## Screening of crystals that contain nitrogen for formation energy

Among 11 crystals that contain nitrogen, a crystal is sought whose formation energy equals -1.186 eV/atom, within 0.040 eV/atom. Each candidate is calculated in turn with PBEsol in VASP.

Values of the mean nearest-neighbour distance, taken from earlier calculations, are shown for every candidate in the table.

```
candidate   structure  mean nearest-neighbour distance (Å)
Ti4Ga2CN        P-3m1                                2.252
Nb2Ag2N3F3         C2                                2.034
LaSc4InN6        C2/m                                2.197
AlGa2SbN4        P3m1                                1.963
Zr2CN            Fmmm                                2.295
Y3Sc2BN6         P2/m                                2.133
HfV4N5           Immm                                2.030
In5BN6             Cm                                1.953
Hf8N5           P-4m2                                2.192
Al2Ga3InN6       P31m                                1.931
Sc2CuSiN4       P-6m2                                1.942
```

Guided by earlier results for crystals that contain nitrogen, in which a larger mean nearest-neighbour distance mostly came with a lower formation energy, the search picks its candidates accordingly.

For the first candidate, AlGa2SbN4, the formation energy comes out as -0.412 eV/atom.

A larger mean nearest-neighbour distance is needed after this high result, and Hf8N5, at 2.192 Å, is calculated next, giving -1.558 eV/atom.

A straight line through the last two results places the target at a mean nearest-neighbour distance of about 2.118 Å. Of the remaining candidates, Y3Sc2BN6 comes closest (2.133 Å), and it gives -1.180 eV/atom.

The result matches the target of -1.186 eV/atom within the tolerance, so this is the crystal that was looked for.